### Tuning the longitudinal speed of sound of HfMn3Fe3Ge6 (P2) by share of Ge replaced by Si

Task: find the share of Ge replaced by Si at which HfMn3Fe3Ge6 (P2) has a longitudinal speed of sound of 6.40 km/s (tolerance 0.06 km/s). Calculations are run with PET-OMat-S in UPET 0.3.1. Only the settings 16.7, 66.7, 83.3 and 100 % are available for calculation.

At 16.7 %, 5.47 km/s is obtained. Since the first run, at the outermost setting, came out too low, the search is confined to the settings on one side of it. The next run, at 83.3 %, gave 6.43 km/s. This is within the tolerance, and the search ends. The interpolated setting for 6.40 km/s is about 81.2 %.